The aim was to find the pressure at which the band gap of YTaO4 (P-4m2) reached 3.679 eV, within 0.004 eV. This was done with G0W0@PBE calculations in VASP 6.6.1. The crystal structures had been relaxed with PBEsol before these calculations were made. The calculations were restricted to the settings 0, 2.5, 5, 7.5 and 10 GPa, and no other values were accessible.

A first run was made at 0 GPa and gave 3.716 eV.

At the outermost setting the value was too high. This left the settings on one side only, and of these 5 GPa was taken next. It gave 3.677 eV. The search was therefore finished, having reached 3.679 eV within the tolerance.